Screening crystals of three elements by Fermi velocity

Task: pick out, from 11 crystals of three elements, one with a Fermi velocity of 4.1 ×10⁵ m/s (within 0.3 ×10⁵ m/s). The Fermi velocity comes from PW91 runs in Elk, one crystal per run. The calculations used structures already relaxed with a different method, PBEsol.

The mean atomic mass is already known for every candidate. It is listed below.

```
candidate	mean atomic mass (u)
SrAlSi (P-6m2)	48
Cu2NF (P-4m2)	40
NbAuP2 (R-3m)	88
Cu2AsF (P-4m2)	55
AgPdSn2 (P-3m1)	113
HfTaC2 (P4/mmm)	96
HfMoC2 (P4/mmm)	75
Pt2SbAs (P-6m2)	147
NbAgP2 (R-3m)	66
NbVN2 (P4/mmm)	43
CuPdSn2 (P-3m1)	102
```

Earlier work on crystals of three elements helps here. In those crystals, the Fermi velocity mostly rises as the mean atomic mass rises. So we pick candidates accordingly.

Our first choice is HfMoC2. The calculation gives 6.6 ×10⁵ m/s. A lower mean atomic mass should bring the value down. So we try Cu2NF, at 40 u. The result is 3.5 ×10⁵ m/s. The last two results, joined by a straight line, point to a mean atomic mass of roughly 47 u. Next: SrAlSi (48 u), result 5.8 ×10⁵ m/s. Drawing a straight line through the last two results suggests a mean atomic mass of about 42 u. Next is NbVN2, which comes nearest with 43 u. It returns 4.8 ×10⁵ m/s. No match, then. The mean atomic mass of the wanted crystal ought to lie between 40 u and 43 u. That follows from the results and from the rule that guided the search. Yet none of the remaining candidates has a mean atomic mass in that range. The best result was for Cu2NF: 3.5 ×10⁵ m/s.